Which of 12 films with (11-20) faces that contain lithium has a work function of 2.92 eV, within 0.07 eV? We calculate the work function for one candidate at a time with PBEsol in VASP.

The mean nearest-neighbour distance of every candidate is already known from earlier calculations. The table below collects these values.

```
candidate,crystal structure,film,mean nearest-neighbour distance (Å)
LiCoO2(11-20),R-3m,8.4 Å,1.8956
LiVO2(11-20),R-3m,6.9 Å,1.9115
Li(11-20),–,"8 Å, Li at the surface",2.9764
Li5Ag2Pd7(11-20),–,"10 Å, Ag at the surface",2.5508
Li3Sc2(11-20),–,"8 Å, Sc at the surface",2.9811
Li2CdGe2Sn(11-20),R3m,8.9 Å,2.6794
LiNiSO(11-20),R3m,9.1 Å,1.9634
Na2LiSbO4(11-20),P-6m2,7.2 Å,1.9800
LiMoO2(11-20),R-3m,8.3 Å,2.0058
LiTaO2(11-20),P6_3/mmc,5.8 Å,1.9563
Li3Y2(11-20),–,"8 Å, Y at the surface",3.0355
RbLi4La(11-20),P6/mmm,7.8 Å,3.1845
```

Among films with (11-20) faces that contain lithium, earlier results indicate that the mean nearest-neighbour distance and the work function tend to move in opposite directions. This is used to guide the choice.

The first candidate is LiCoO2(11-20), with a work function of 4.37 eV. That is too high, so we turn to a crystal with a larger mean nearest-neighbour distance: Li(11-20), whose mean nearest-neighbour distance is 2.9764 Å. It gives 2.91 eV. That settles it: this is the crystal the search set out to find.